## Data on PbS (rock salt): strain along [110] under uniaxial stress and the resulting volume per atom

The question is which strain along [110] under uniaxial stress gives PbS (rock salt) a volume per atom of 25.632 Å³, within 0.020 Å³. It is answered by calculations with LDA, carried out in SIESTA 5.4.2. Calculations are available only at the following settings: -1.5, 0, +1.5 and +3 %.

The search begins at 0 %, which gives 25.386 Å³.

Because stretching a crystal usually gives it more volume, a value that is too low points the search towards +3 %, where the result is 25.619 Å³. This is within the tolerance, and the search ends after two runs.